Finding a crystal with a target density among crystals of two elements

We have 9 crystals of two elements and want one with a density of 4.21 g/cm³, give or take 0.20 g/cm³. Each candidate gets its own RPBE+D4 calculation in VASP.

The mean atomic mass of every candidate is already known, as the table below lists.

| candidate | structure | mean atomic mass (u) |
|---|---|---|
| HfB | rock salt | 94.7 |
| PbS | WC type | 119.6 |
| AlN | rock salt | 20.5 |
| BaS | rock salt | 84.7 |
| BiTe | rock salt | 168.3 |
| WSi2 | I4/mmm | 80.0 |
| ScF3 | ReO3 type | 25.5 |
| PtS2 | CdI2 type | 86.4 |
| Cu2O | Pn-3m | 47.7 |

Earlier results for crystals of two elements show that those with a higher mean atomic mass mostly have a higher density as well. This trend guides the choice of candidates.

We begin with Cu2O, which gives 6.13 g/cm³.

Since the value lies above the target, we choose AlN for its lower mean atomic mass, 20.5 u. Its result is 4.22 g/cm³.

This crystal fits the target, and the search finishes after two runs.